I want the volume per atom of ZnSiN2 (R3m) to come to 10.104 Å³, within 0.020 Å³, and I search for the pressure that achieves this with PET-OMAD-S+D3(BJ) calculations in UPET 0.3.1. I can only run the calculations at 0, 3, 6 and 9 GPa, so the answer must be picked from these settings.

I start at 0 GPa and get 10.259 Å³.
With the value too high, I look at what we know: pressure lowers the volume per atom. This points me to 3 GPa, and that run gives 10.104 Å³.
That meets the target: at 3 GPa, the result is 10.104 Å³, after two runs in total.